At which biaxial strain in the (001) plane does the strain normal to the plane of Cu2GeSe3 (Imm2) come to -1.30 %, within 0.10 %? The following runs with PET-MAD-S 1.6 in UPET settle this. The available settings are -1, -0.5, +0.5 and +1 %. Calculations at any other setting cannot be requested.

The first run, at -0.5 %, gives 0.64 %. The next run uses +0.5 %. It was chosen because the value so far is too high and because a crystal that is stretched in a plane usually gets thinner across it. The result is -0.65 %. Drawing a straight line through the last two results, we expect the target near +1.00 %. We run the closest available setting, +1 %, and get -1.29 %. With that, the target is reached within the tolerance and the workflow stops.